# Target Fermi velocity for NiAg2Sn (Heusler): search over pressure

For NiAg2Sn (Heusler), the pressure giving a Fermi velocity of 7.0 ×10⁵ m/s within 0.1 ×10⁵ m/s is located by calculations with LDA in CP2K 2026.2. Calculations are available only at the following settings: 0, 3, 6 and 12 GPa.

Starting at 0 GPa, the calculation returns 6.7 ×10⁵ m/s. The first run used the extreme setting at one end of the available range, and its value was already too low. Only settings on one side of it could therefore raise the value, and the next run used 3 GPa, which gave 7.0 ×10⁵ m/s. The deviation from the target is within the tolerance. The search therefore ends.